For Si3GeO8 (Immm), the biaxial strain in the (001) plane is changed until the minimum direct gap is 2.88 eV, within 0.03 eV. All runs are done with PBE in SIESTA 5.4.2. Only the values -1.5, -0.75, 0, +0.75 and +1.5 % can be sampled in the calculations.

At +1.5 %, the first run gives 2.78 eV. Run one used the outermost setting, and the value came out too low. The remaining settings are all on one side. The search moved to 0 %. This run gave 3.10 eV. A linear estimate from the last two runs puts the target near +1.03 %. The closest setting is +0.75 %. It gives 2.94 eV. The results for +0.75 % and +1.5 % lie on either side of the target of 2.88 eV. These settings are neighbours. Neither is within the tolerance, so no setting fits. The nearest result is 2.94 eV, from +0.75 %. Between the two, a straight line reaches the target at about +1.03 %.

All runs described above are listed below in the order they were made.

| strain (%) | minimum direct gap (eV) |
|---|---|
| 1.5 | 2.78 |
| 0 | 3.10 |
| 0.75 | 2.94 |